Which of 10 crystals of space group C2/m has a net spin moment per atom of 0.555 μB, within 0.030 μB? We calculate the net spin moment per atom for one candidate at a time with PBE in VASP 6.6.1.

Below is the volume per atom for each candidate. These values come from earlier calculations.

```
candidate   volume per atom (Å³)
TiV2WS8                    18.39
HfNbV2O8                   11.29
V2MnO6                     13.65
Ga10Fe9Au2                 14.22
Zn2Ga7Ni4                  15.77
Y2Fe17C                    13.02
Co2RhRu                    12.53
MnZnTe2                    23.97
KBa2Fe6As6                 20.32
LuSc2CoSi3                 17.31
```

The search relies on a rule for crystals of space group C2/m. From earlier results, those with a larger volume per atom mostly show a smaller net spin moment per atom. First we calculate TiV2WS8. The net spin moment per atom is 0.088 μB. Too low. We pick a candidate with a smaller volume per atom, Zn2Ga7Ni4 (15.77 Å³). The result is 0.000 μB. The result for Zn2Ga7Ni4 moved away from the target, against the rule of thumb. So volume per atom is not all that counts. The search goes on. Since the value is too low, the next candidate has a smaller volume per atom: Co2RhRu with 12.53 Å³, giving 0.747 μB. By a straight line through the last two points, the target lies at a volume per atom near 13.36 Å³. We pick V2MnO6, with 13.65 Å³. It gives 0.556 μB. This is the one that was looked for. The search stops after four runs.